For 10 crystals that contain oxygen I look for a volume per atom of 16.069 Å³, allowing 0.200 Å³. The volume per atom is calculated in the unnamed plane-wave code with r2SCAN, one candidate after another.

I list the candidates with their mean atomic mass, which is known in advance.

| candidate | structure | mean atomic mass (u) |
|---|---|---|
| Sc2O3 | Ia-3 | 27.58 |
| LiAu7O4 | C2/m | 120.81 |
| LuY2ScO6 | Cm | 49.37 |
| HfSiSn2O8 | Pm | 47.67 |
| CuAuO2 | R-3m | 73.13 |
| HfTiPb2O6 | I4/m | 73.68 |
| SrPtTeO6 | P312 | 56.25 |
| SnSiO4 | Pnc2 | 35.13 |
| Al11InO17 | P6_3/mmc | 23.57 |
| Ba3HfTi2O9 | Cmm2 | 55.35 |

The choice is guided by a trend seen earlier for crystals that contain oxygen. Where the mean atomic mass is higher, the volume per atom is mostly larger as well.

The first candidate is HfSiSn2O8, and its volume per atom comes out as 11.107 Å³. Since the result lies below the target, I choose a candidate with a higher mean atomic mass. It is LiAu7O4 (120.81 u), and the result is 16.879 Å³. Since the result lies above the target, I choose a candidate with a lower mean atomic mass. It is HfTiPb2O6 (73.68 u), and the result is 13.025 Å³. The search ends without a match. From the results so far and the rule that guided the search, the wanted crystal should have a mean atomic mass between 73.68 u and 120.81 u, but none of the untried candidates falls in that range. The closest result was that of LiAu7O4, at 16.879 Å³.